Calculations at the HSE06+D3 level in VASP were used to locate the pressure at which CS2 (rutile) attains a density of 1.537 g/cm³, to within 0.020 g/cm³. Runs can be carried out only at 0, 0.5, 1 and 2 GPa, with no intermediate settings.

The search starts at 0 GPa with a result of 1.359 g/cm³. So far the value is too low. It is known that pressure raises the density, and the search therefore continues with 1 GPa, for which we obtain 1.635 g/cm³.

According to a linear estimate from the last two runs, the target is reached at about 0.64 GPa. At 0.5 GPa, the closest available setting, we find 1.526 g/cm³. With this result inside the tolerance, the search stops, having taken three runs in total.